Screening crystals that contain strontium for a specified mean nearest-neighbour distance

This experiment searches 10 crystals that contain strontium for a mean nearest-neighbour distance of 2.2058 Å, with a tolerance of 0.0050 Å. The mean nearest-neighbour distance of each candidate is obtained separately with SevenNet-l3i5 in SevenNet.

The candidates with their known mean atomic mass are as follows.

| candidate | structure | mean atomic mass (u) |
|---|---|---|
| SrLaSn2O6 | R32 | 56.0 |
| SrNi2As2 | I4/mmm | 71.0 |
| Sr3Zr2O7 | I4/mmm | 46.4 |
| Sr2MgN2 | I4/mmm | 45.5 |
| SrCaHf2O6 | I-42m | 58.1 |
| Sr2TiSnO6 | Pmm2 | 43.8 |
| BaSrZrTiO6 | Pmm2 | 46.0 |
| Sr3NbInO7 | I4mm | 48.5 |
| SrHfTiPbO6 | Pmmm | 61.7 |
| Sr3Ti2NbO9 | P4/mmm | 39.7 |

Among crystals that contain strontium, earlier calculations indicate that a higher mean atomic mass usually goes with a larger mean nearest-neighbour distance, and the search is guided accordingly.

The calculation of Sr3NbInO7, as first candidate, yields 2.1538 Å.

Below target. Next: SrLaSn2O6, higher mean atomic mass (56.0 u). Result: 2.2070 Å.

The crystal sought has thus been found, and the search is complete.